The question addressed here is at which pressure the band gap of TiAl2PbO6 (I-42m) reaches 0.69 eV, within 0.01 eV, and it is answered by AM05 calculations in SIESTA. Structural relaxation had been performed earlier with PBE, and the resulting crystal structures were used as they were. Calculations are available only at 0, 5, 10, 15 and 20 GPa, so the answer can be given only in terms of these settings.

The first run, at 0 GPa, gives 1.00 eV.

The opening run used a setting at the limit of the range, and its value turned out to be too high. This left only one side of the range open, so the search moved on to 10 GPa, where the value was 0.80 eV.

A straight line through the last two runs reaches the target at about 15.5 GPa. The nearest available setting is 15 GPa, which gives 0.73 eV.

A linear estimate based on the last two runs puts the target near 17.9 GPa. Since the closest setting available is 20 GPa, the run is made there, with a result of 0.67 eV.

The search ends without a setting that meets the tolerance. The target of 0.69 eV lies between the results at the neighbouring settings 15 GPa and 20 GPa, yet neither comes close enough, the nearer being 20 GPa with 0.67 eV. A straight line between the two results would reach the target at about 18.3 GPa.

Taken together, the runs of this section appear in the following table in chronological order.

| pressure (GPa) | band gap (eV) |
|---|---|
| 0 | 1.00 |
| 10 | 0.80 |
| 15 | 0.73 |
| 20 | 0.67 |